# Finding the biaxial strain in the (001) plane at which SiGe5N8 (I-4) reaches a target volume per atom

At which biaxial strain in the (001) plane does the volume per atom of SiGe5N8 (I-4) reach 10.753 Å³, within 0.020 Å³? We answer this with PBEsol calculations in VASP. The available runs cover -2.4, -1.2, 0, +1.2 and +2.4 %, and no other settings.

The calculation at 0 % comes out at 10.985 Å³. So far the value is too high. Since stretching a crystal usually gives it more volume, the next run uses −2.4 %, which gives 10.758 Å³. That meets the target of 10.753 Å³ within the tolerance, and the search ends.